The question is which of 10 crystals of space group I-42m has a maximum zone-centre phonon frequency without LO shift of 248.13 cm⁻¹, within 20.00 cm⁻¹. The maximum zone-centre phonon frequency without LO shift is calculated with SevenNet-0+D3(BJ) in SevenNet, one candidate at a time.

The table below lists the candidates together with their mean nearest-neighbour distance, taken from earlier calculations.

```
candidate	mean nearest-neighbour distance (Å)
LaLuAl2O6	1.9900
LaAl2BiO6	2.0196
LuYAl2O6	1.9582
LaScAl2O6	1.9785
CdCu2SiTe4	2.5742
ZrHf2SnS8	2.5156
Zr3HfS8	2.5782
YScAl2O6	1.9468
Zr2HfTiSe8	2.6100
Mg2GaAgSe4	2.4861
```

For crystals of space group I-42m, earlier calculations indicate that the maximum zone-centre phonon frequency without LO shift is mostly lower where the mean nearest-neighbour distance is larger. The search made use of this.

1. The first candidate is CdCu2SiTe4, whose maximum zone-centre phonon frequency without LO shift comes out as 321.81 cm⁻¹.
2. Since the value exceeds the target, the next candidate is Zr2HfTiSe8, whose mean nearest-neighbour distance is larger at 2.6100 Å. Its result is 243.11 cm⁻¹.

Its result meets the target of 248.13 cm⁻¹ within the tolerance, which identifies it as the crystal sought.